**Searching crystals that contain caesium for a chosen volume per atom**

One by one, 10 crystals that contain caesium are calculated with PET-MAD-S 1.6 in UPET, with the goal of finding a volume per atom of 37.192 Å³ within 0.400 Å³. Each candidate's mean atomic mass, known beforehand, appears in the table below.

```
candidate   structure  mean atomic mass (u)
Cs2ScAgCl6     P4/mmm                  63.1
Cs2YAuCl6       Fm-3m                  76.4
CsGeI3            R3m                 117.2
Cs2YCuCl6       Fm-3m                  63.1
Cs2SnCl6        Fm-3m                  66.4
Cs2AlCuI6       Fm-3m                 111.8
CsY2CuS4         Cmcm                  62.8
Cs3Ag2Cl5      P4/mmm                  79.2
Cs5RbCl6         P2/m                  80.2
Cs2YAgCl6       Fm-3m                  67.5
```

Within crystals that contain caesium, earlier results link a higher mean atomic mass to a larger volume per atom in most cases, which offers a guide for the search.

A first calculation on CsGeI3 yields 44.158 Å³.

As the value is too high, the next candidate should have a lower mean atomic mass. For Cs5RbCl6, with 80.2 u, the calculation gives 34.653 Å³.

Being below the target, this result leads us to Cs2AlCuI6, which has a higher mean atomic mass of 111.8 u. The calculation returns 37.298 Å³.

Since this result falls within the tolerance, this is the crystal that was sought, found after three runs.